Wanted is the share of Li replaced by Na at which the mean nearest-neighbour distance of LiGe2N3 (Cmc2_1) comes to 1.9053 Å, give or take 0.0030 Å. The answer comes from calculations with PBE in CP2K. Runs are possible only at 0, 25, 50 and 100 %.

The search starts at 0 %. The result is 1.8837 Å. The first run used an end setting. Its result is too low. So the remaining candidates all lie on one side. The run at 25 % comes next. It yields 1.8936 Å. By a straight line through the last two results, the target lies at about 55 %. The nearest setting available is 50 %. There the result is 1.9035 Å. This lies within the tolerance. The search ends after three runs.

The runs, in the order in which they were made, are as follows.

```
share replaced (%),mean nearest-neighbour distance (Å)
0,1.8837
25,1.8936
50,1.9035
```